Problem: which of the 14 crystals of four elements has a band gap of 1.95 eV, to within 0.20 eV? The band gap is calculated with SCAN+rVV10 in VASP, one candidate at a time.

The candidates and their mean nearest-neighbour distances, as found in earlier calculations, are given in the table.

<table>
<tr><th>candidate</th><th>mean nearest-neighbour distance (Å)</th></tr>
<tr><td>Bi4Te4SO (P2/m)</td><td>2.878</td></tr>
<tr><td>InAg2BSe4 (I-4)</td><td>2.279</td></tr>
<tr><td>AlSiCN (P3m1)</td><td>1.843</td></tr>
<tr><td>KIn3Sb2Te2 (P-4m2)</td><td>2.886</td></tr>
<tr><td>MgGaInSe4 (R3m)</td><td>2.521</td></tr>
<tr><td>Ba2YSbO6 (Fm-3m)</td><td>2.207</td></tr>
<tr><td>Li4AlGaRh2 (P-4m2)</td><td>2.538</td></tr>
<tr><td>AlGaTlP3 (P3m1)</td><td>2.390</td></tr>
<tr><td>Ag4WMoO8 (F-43m)</td><td>1.973</td></tr>
<tr><td>Al3CuP2Te2 (P-4m2)</td><td>2.439</td></tr>
<tr><td>AlBPN (Pmc2_1)</td><td>1.760</td></tr>
<tr><td>Al4SbAs2P (P-42m)</td><td>2.448</td></tr>
<tr><td>Y2CN2O2 (P-3m1)</td><td>1.792</td></tr>
<tr><td>ZnCd2SeS2 (Imm2)</td><td>2.409</td></tr>
</table>

We are guided by earlier results for crystals of four elements: where the mean nearest-neighbour distance is larger, the band gap is mostly smaller. We begin with Li4AlGaRh2, which gives 0.00 eV. Below target, so the next candidate has a smaller mean nearest-neighbour distance. This is Ag4WMoO8, at 1.973 Å, giving 2.06 eV. This crystal therefore meets the requirement, which ends the search.